**Target density of TiNbSi2 (Immm) by varying the biaxial strain in the (001) plane**

At which biaxial strain in the (001) plane does the density of TiNbSi2 (Immm) reach 5.46 g/cm³, within 0.01 g/cm³? Calculations with PBEsol in VASP answer this. The calculations are limited to -0.5, 0, +0.5 and +1 %.

The run at 0 % comes first and gives 5.51 g/cm³. So far the result is too high, and stretching a crystal usually lowers its density. The search therefore moves to +0.5 %, with 5.48 g/cm³.

A linear estimate from the last two runs puts the target at about +0.83 %, so we run the closest setting, +1 %, and get 5.46 g/cm³. This lies close enough to the target of 5.46 g/cm³, and the search is complete after three runs.

The full sequence of runs is given below.

| strain (%) | density (g/cm³) |
|---|---|
| 0 | 5.51 |
| 0.5 | 5.48 |
| 1 | 5.46 |